### Which of the crystals of space group P4/mmm has the wanted density

Which of 13 crystals of space group P4/mmm has a density of 9.8 g/cm³, within 0.2 g/cm³? The density is calculated for one candidate at a time. The calculations use MACE-MPA-0 in MACE. Each candidate comes with a known mean atomic mass. The values are listed here.

```
candidate   mean atomic mass (u)
Ti2TaNbC4                  52.20
Pt7Rh                     183.56
Mg2ZnSnO4                  37.09
Ba2ZrTiO6                  50.97
Sr2ZrTiS6                  50.67
HfAlCo2                    80.83
TiFePd6                    92.78
Mg2AgPt                    87.89
Al2RhMo                    63.21
Ba3ZrRu2O9                 56.62
CsCdIBr2                  106.41
TlCuPb2O5                  84.70
Al2Ru                      51.68
```

Earlier results for crystals of space group P4/mmm show a trend. Those with a higher mean atomic mass mostly have a higher density. This guides the choice.

First comes Ti2TaNbC4. Its result is 8.1 g/cm³. The result is below the target. A crystal with a higher mean atomic mass is needed. Al2RhMo has a mean atomic mass of 63.21 u, and it gives 7.5 g/cm³. The result for Al2RhMo moved away from the target. This goes against the rule of thumb. So the mean atomic mass is not all that counts. The search goes on. To bring the result up, the search picks a crystal with a higher mean atomic mass: TlCuPb2O5 (84.70 u). It gives 9.7 g/cm³. This crystal meets the target of 9.8 g/cm³. The search is complete.